**Finding the biaxial strain in the (010) plane that gives InS (C2/m) the wanted mean nearest-neighbour distance**

We want the biaxial strain in the (010) plane that brings the mean nearest-neighbour distance of InS (C2/m) to 2.5663 Å, allowing 0.0020 Å either way. Calculations with PBE+D3(BJ) in VASP 6.6.1 settle this. The settings we can compute are limited to 0, +1, +2 and +3 %.

At 0 %, the first run gives 2.5524 Å. The value so far is too low. Since stretching a crystal usually moves its atoms apart, the next setting to try is +1 %, which gave 2.5673 Å. This is close enough to the target of 2.5663 Å, and the search ends after two runs.